## Target volume per atom of HgO (rock salt) and the corresponding pressure

Calculations with PBEsol in SIESTA were used to find the pressure at which HgO (rock salt) attains a volume per atom of 13.980 Å³, within 0.080 Å³. Calculations can be performed only at the following settings: 0, 4, 8, 12 and 16 GPa.

At 0 GPa, the first calculation yielded 14.126 Å³. Because pressure lowers the volume per atom, a value that is too high indicates on which side the next setting should lie. Accordingly, 4 GPa was tried, with a result of 13.750 Å³. No setting was found to meet the target. Results for 0 GPa and 4 GPa, which are adjacent among the available settings, enclose 13.980 Å³, yet both lie outside the tolerance. Linear interpolation places the target near 1.6 GPa. The closest result, 14.126 Å³, was obtained for 0 GPa.